Which pressure gives Mg2CdFeO4 (P4/mmm) a volume per atom of 11.15 Å³, to a tolerance of 0.04 Å³? Runs with PBEsol in VASP settle the question. Results can be obtained at 0, 2.5, 5, 7.5 and 10 GPa and at no other setting.

At 0 GPa, the starting point, the result is 11.63 Å³.

It is known that pressure lowers the volume per atom. With the current value too high, the appropriate next setting is therefore 2.5 GPa, giving 11.36 Å³.

A straight line through the last two runs reaches the target at about 4.4 GPa. The nearest available setting, 5 GPa, gives 11.14 Å³.

The result meets the target within the tolerance, and the search stops here, after three runs.